# Screening sheets that contain vanadium by net spin moment per atom

The task is to find which of 11 sheets that contain vanadium has a net spin moment per atom of 0.66 μB, within 0.02 μB. The net spin moment per atom is calculated for one candidate at a time with r2SCAN in the unnamed plane-wave code. We start from the mean nearest-neighbour distance of the candidates, taken from earlier calculations and collected in the table below.

| candidate | mean nearest-neighbour distance (Å) |
|---|---|
| VWSe4 | 2.506 |
| V2ReMoSeS7 | 2.361 |
| VWTe4 | 2.715 |
| V2Br3F3 | 2.190 |
| VBiP2Br2 | 2.499 |
| ZrVS4 | 2.434 |
| HfVS4 | 2.430 |
| VBrO | 2.151 |
| VS2 | 2.360 |
| V2Br3Cl3 | 2.437 |
| V2Br3ClF2 | 2.229 |

Earlier results for sheets that contain vanadium show that those with a larger mean nearest-neighbour distance mostly have a smaller net spin moment per atom. This guides which candidate to try next.

The search begins with V2ReMoSeS7, whose net spin moment per atom is 0.08 μB. That is too low, so the next candidate has a smaller mean nearest-neighbour distance: VBrO, with 2.151 Å. It gives 0.67 μB. This is the crystal the search was looking for.